Which of these 11 crystals of three elements reaches a longitudinal speed of sound of 7.246 km/s, to within 0.200 km/s? To find out, we run PBE calculations in Quantum ESPRESSO, one crystal after another. We already have the mean atomic mass of all candidates. Here it is:

\begin{tabular}{lrr}
\hline
candidate & structure & mean atomic mass (u) \\
\hline
LiAlO2 & R-3m & 16.48 \\
LaGaO3 & cubic perovskite & 51.33 \\
YGa2N3 & P-3m1 & 45.06 \\
TiBeCo2 & Heusler & 43.69 \\
SiSnC2 & I-42d & 42.70 \\
RbKCl2 & P4/mmm & 48.87 \\
Al4AsP3 & Amm2 & 34.47 \\
Sc4AlN5 & I4/mmm & 27.68 \\
Ta2OsMo & Heusler & 162.02 \\
AlGaO3 & R32 & 28.94 \\
NaLi3H4 & Pm-3m & 5.98 \\
\hline
\end{tabular}

The search draws on a trend seen in earlier results for crystals of three elements: a higher mean atomic mass mostly comes with a lower longitudinal speed of sound. We start with LiAlO2, which gives 9.130 km/s. We need to come down, so we try LaGaO3, whose mean atomic mass of 51.33 u is higher. The calculation gives 6.617 km/s. Drawing a straight line through the two latest results, we expect the target near a mean atomic mass of 42.61 u. The closest remaining candidate is SiSnC2 (42.70 u), which gives 7.857 km/s. The result is above the target. Next is RbKCl2, whose mean atomic mass is higher at 48.87 u, and it comes out at 3.391 km/s. Too low, so we pick a candidate with a lower mean atomic mass. TiBeCo2 has 43.69 u and gives 7.093 km/s. Since the value is within the tolerance, this is the crystal the search was meant to find.